We searched for the pressure that brought the volume per atom of Si5Ge7 (Cm) to 20.92 Å³, within 0.04 Å³, using PBEsol calculations in GPAW. Runs could be carried out only at 0, 1, 2 and 3 GPa.

Starting at 0 GPa, the calculation returned 21.66 Å³. So far the value had been too high. It is established that pressure lowers the volume per atom, so 2 GPa was chosen for the next run, and it gave 21.16 Å³.

A straight line through the last two runs reached the target at about 3.0 GPa. The nearest available setting was 3 GPa, which gave 20.92 Å³. This was close enough to the target, and we stopped the search at that point.